The task is to find the biaxial strain in the (0001) plane for which the in-plane stress of MoN (P6_3mc) equals -6.290 GPa, allowing 1.000 GPa. Runs are done with PBEsol in Quantum ESPRESSO 7.5. Calculations are limited to the settings -2, -1, +1 and +2 %.

Run 1, at +1 %, gives 6.179 GPa. The result is too high, and more stretching needs more tensile stress. Moved to -2 % accordingly, which gives -13.817 GPa.

The last two runs, joined by a straight line, meet the target at roughly -0.9 %. Using -1 %, the nearest available, gives -6.653 GPa. Inside the tolerance, so search finished. Total: three runs.